Candidates: 9 crystals of space group P4/mmm that contain oxygen. Wanted: a mean nearest-neighbour distance of 2.061 Å, allowing 0.020 Å. Each is calculated in turn with PET-OMAD-S in UPET 0.3.1.

Known mean atomic mass for all candidates:

| candidate | mean atomic mass (u) |
|---|---|
| Ba2VInO6 | 53.64 |
| SrCaW2O6 | 59.14 |
| Ba2Ca2Zn3HgO8 | 54.97 |
| NaLaTi2O6 | 35.36 |
| Sr2VInO6 | 43.70 |
| LuBi2BrO4 | 92.10 |
| WSeO6 | 44.85 |
| BaSrO2 | 64.24 |
| MoTeO6 | 39.94 |

In earlier results for crystals of space group P4/mmm that contain oxygen, a larger mean nearest-neighbour distance was mostly found together with a higher mean atomic mass. This steers the choice. Began with SrCaW2O6 and got 2.135 Å. Result above target. Next candidate Ba2Ca2Zn3HgO8, whose mean atomic mass of 54.97 u is lower. It gives 2.132 Å. Going to a lower mean atomic mass because the value is too high: WSeO6, mean atomic mass 44.85 u, result 1.841 Å. The last two results, joined by a straight line, meet the target at a mean atomic mass of about 52.50 u. Of the remaining crystals, Ba2VInO6 (53.64 u) is closest. It gives 2.124 Å. Stopping the search here. Judging by the results and the rule behind the search, the wanted mean atomic mass should lie between 44.85 u and 53.64 u, and there is no untried candidate in that range. Closest so far is Ba2VInO6 at 2.124 Å, against a target of 2.061 Å.